The task is to find, among 17 crystals that contain zinc, one whose formation energy is -1.5095 eV/atom, within 0.1000 eV/atom. I calculate candidates one by one with PBEsol in VASP 6.6.1.

Here is the mean nearest-neighbour distance for each candidate, as known from earlier calculations.

```
candidate    structure  mean nearest-neighbour distance (Å)
Mg2ZnNiSn2         R3m                               2.6119
Zr2Zn           I4/mmm                               2.8864
Zn3AlGaN4           Cc                               1.8792
Mg4ZnCdO6           P1                               1.9861
ZnReS4            P2/m                               2.2897
Zn3TlAs2P        P-6m2                               2.4851
MgZnGeSnO6          R3                               1.9535
ZnAlGaO4           R3m                               1.9256
Ti2ZnAg         P4/mmm                               2.7489
MgZn3S4            R3m                               2.3322
ZnSnO3             R3m                               2.0366
MgZn3Cd2O6          R3                               1.9992
SrCaZnN2          Cmcm                               2.0693
Zn3HgSe4            Cm                               2.4682
Mg3ZnF8           Cmmm                               1.9913
MgTaZnRe         F-43m                               2.7311
MgScZnAl3O8        R3m                               1.9400
```

For crystals that contain zinc, earlier results show the mean nearest-neighbour distance and the formation energy mostly rising together. I use this to pick the next candidate.

Zn3TlAs2P goes first, at -0.0017 eV/atom.

That is too high, so I take a crystal with a smaller mean nearest-neighbour distance next: MgZn3Cd2O6, whose mean nearest-neighbour distance is 1.9992 Å. It gives -1.5093 eV/atom.

It falls within the tolerance, so this crystal is the one, found after two runs.